Adjusting biaxial strain in the (001) plane to reach a specified strain normal to the plane in GaAs (zinc blende)

For GaAs (zinc blende), the biaxial strain in the (001) plane is varied until the strain normal to the plane comes to 0.98 %, within 0.20 %. The calculations use rev-vdW-DF2 in VASP. Calculations are limited to -2, -1, +1 and +2 %.

The first run, at -2 %, gives 1.73 %.
A crystal that is stretched in a plane usually gets thinner across it. With the value too high, -1 % is the next setting, and it yields 0.87 %.
This matches the target within tolerance. Two runs in total.